Among 13 crystals that contain rubidium, we look for one with a mean nearest-neighbour distance of 3.514 Å within 0.070 Å. MS2 calculations in GPAW 26.7.0 handle one candidate after the other. The mean atomic mass is available in advance for every candidate and appears in the table below.

| candidate | structure | mean atomic mass (u) |
|---|---|---|
| RbI | rock salt | 106 |
| RbCl | rock salt | 60 |
| RbLaSe2 | R-3m | 96 |
| RbAuSe | Cmcm | 120 |
| RbSrCO3F | P-6m2 | 36 |
| Rb2S | antifluorite | 68 |
| Rb2SiF6 | Fm-3m | 35 |
| Rb2Se | antifluorite | 83 |
| RbH | P6_3/mmc | 43 |
| RbCl | P6_3/mmc | 60 |
| RbClO3 | R3m | 34 |
| RbBr | rock salt | 83 |
| RbF | P6_3/mmc | 52 |

Among crystals that contain rubidium, a higher mean atomic mass mostly goes with a larger mean nearest-neighbour distance, according to earlier results. The search uses this to pick candidates.

1. For Rb2S, the first candidate, the calculation yields 3.357 Å.
2. Since the value is too low, we move to a higher mean atomic mass and calculate RbBr (83 u), which yields 3.467 Å.

That matches the target of 3.514 Å within the tolerance, and the search ends after two runs.